Adjusting the pressure to set the band gap of CaSnO3 (R-3)

To determine at which pressure the band gap of CaSnO3 (R-3) comes to 3.437 eV (within 0.020 eV), we performed a series of PBEsol calculations with VASP. Runs can be carried out only at 0, 3, 6, 9 and 12 GPa, with no intermediate settings.

A first calculation at 6 GPa gives a value of 3.262 eV. As the value falls short of the target and one run alone gives no indication of direction, we tried 12 GPa next and obtained 3.440 eV. This agrees with the target of 3.437 eV within the tolerance, and the search therefore ends here.